Target: a formation energy of -0.6945 eV/atom, within 0.0700 eV/atom. Candidates: 11 crystals that contain hafnium. Method: PBEsol in VASP, one candidate per run. The table lists the mean nearest-neighbour distance of each candidate, taken from earlier calculations.

| candidate | structure | mean nearest-neighbour distance (Å) |
|---|---|---|
| HfWSe5 | I4mm | 2.39 |
| HfCo3 | Cu3Au type | 2.59 |
| Hf3Ge | Pm-3n | 2.76 |
| ZrHfTiSe6 | P3m1 | 2.62 |
| CaHfTiPbO6 | Pm | 2.02 |
| ZrHfTiPdSi4 | Pm | 2.52 |
| HfSn2Pb3O9 | Cmmm | 2.18 |
| Zr4HfN5 | Immm | 2.26 |
| Hf2CO | R-3m | 2.25 |
| Hf6NbC4N3 | R3m | 2.25 |
| Zr2HfTiN2 | Pm | 2.16 |

This trend holds for crystals that contain hafnium in earlier results: a larger mean nearest-neighbour distance mostly means a higher formation energy. It guides the next choice.

The search begins with HfCo3, which gives -0.2466 eV/atom. Since the value is too high, we try ZrHfTiPdSi4. Its mean nearest-neighbour distance of 2.52 Å is smaller. The result is -0.6976 eV/atom. This is the crystal sought. In total, two runs were made.